Search among 15 crystals of space group P4/mmm that contain germanium for a density of 4.58 g/cm³, tolerance 0.30 g/cm³. Method: PBE in the unnamed plane-wave code, one candidate per run.

The mean atomic mass of each candidate is already known:

\begin{tabular}{lr}
\hline
candidate & mean atomic mass (u) \\
\hline
SiGe2C2 & 39.5 \\
NiGe3 & 69.1 \\
PtGe3 & 103.2 \\
Si5Ge & 35.5 \\
PdGe3 & 81.1 \\
K2Ge & 50.3 \\
WGe & 128.2 \\
WGe5 & 91.2 \\
Ge2TeO3 & 53.5 \\
TiMoGe4 & 72.4 \\
Zn3GeO & 57.0 \\
Ga2GeO3 & 43.3 \\
Sc2GeSe & 60.4 \\
GeSn5Se6 & 95.0 \\
BaCaGe2 & 80.7 \\
\hline
\end{tabular}

The choice follows a trend seen in earlier results. For crystals of space group P4/mmm that contain germanium, those with a higher mean atomic mass mostly have a higher density.

Si5Ge is calculated first and gives 2.26 g/cm³.

The result is below target. We move to a higher mean atomic mass and pick Sc2GeSe (60.4 u). Result: 5.08 g/cm³.

By a straight line through the last two results, the target lies near 56.0 u in mean atomic mass. Zn3GeO is closest at 57.0 u. It gives 6.14 g/cm³.

Zn3GeO breaks the rule of thumb. Its result is further from the target, so the mean atomic mass alone is not enough. The search continues. Because the result is too high, we choose Ga2GeO3 next, whose mean atomic mass of 43.3 u is lower. Its value is 3.99 g/cm³.

Linear estimate from the last two results: mean atomic mass near 47.1 u. Closest remaining candidate: K2Ge, at 50.3 u. Result: 1.43 g/cm³.

For K2Ge the result moved away from the target. The mean atomic mass is a rough guide only. We continue. Since the result is too low, we turn to Ge2TeO3, which has a higher mean atomic mass (53.5 u). It gives 4.55 g/cm³.

This crystal fits the target 4.58 g/cm³. The search ends here, after six runs.